# Finding the thickness of a film with (100) faces at which W2Mo (C2/m) reaches a given work function

The question is at which thickness of a film with (100) faces the work function of W2Mo (C2/m) reaches 4.02 eV, within 0.01 eV. I answered it with PBE calculations in VASP. Runs are possible only at 4.8, 9.5, 14.3 and 19.1 Å.

The first run, at 14.3 Å, gives 4.04 eV. Too high. One point does not tell which way to move, so the next run is at 9.5 Å and gives 4.05 eV. The last step increased the distance to the target. At 19.1 Å, on the other side, the result is 4.02 eV. The result is within the tolerance. The search is finished after three runs.